Which of 14 crystals of three elements has a volume per atom of 12.4 Å³, within 0.5 Å³? The volume per atom is calculated with PBEsol in VASP 6.6.1, one candidate at a time. We already have the mean atomic mass for all candidates, as listed here.

```
candidate     structure  mean atomic mass (u)
OsSnTe           Pmn2_1                 145.5
Zn2TeSe           P-6m2                  84.3
YAgTe2             P3m1                 113.0
SrCa3O4            R-3m                  34.0
TaSiC2             Pmm2                  58.3
MgAgSb     half-Heusler                  84.6
Ta5WC6             C2/m                  96.7
CaNi2Si2         I4/mmm                  42.7
InSbSe3             R3m                  94.7
SnBiF             P-6m2                 115.6
B4PN3             P-43m                  14.5
Sc4SN3            Pm-3m                  31.7
Zn4NiCu3         I4/mmm                  63.9
SrPbO2           P4/mmm                  81.7
```

In previous results for crystals of three elements, the volume per atom is mostly larger when the mean atomic mass is higher. That trend guides which candidate to try.

1. We start with SnBiF. Its volume per atom comes out as 21.4 Å³.
2. Since the value lies above the target, we take TaSiC2, whose mean atomic mass is lower at 58.3 u. Its result is 11.4 Å³.
3. Through the last two results a straight line suggests a mean atomic mass near 64.0 u. Zn4NiCu3, at 63.9 u, is the nearest of the remaining candidates and gives 12.1 Å³.

The result is within the tolerance. This is the crystal we were searching for.